At what biaxial strain in the (0001) plane does Nb2AsC (P6_3/mmc) have a density of 8.13 g/cm³, within 0.01 g/cm³? This is determined by calculation, using PBEsol in VASP 6.6.1. For this study, calculations are possible at -1.5, -0.75, 0, +0.75 and +1.5 % and at no other setting.

We began at 0 %, which gives 8.07 g/cm³. It is known that stretching a crystal usually lowers its density. As the present value is too low, the next run uses -0.75 %, which returns 8.13 g/cm³. That is close enough to the target, and the search stops at this point.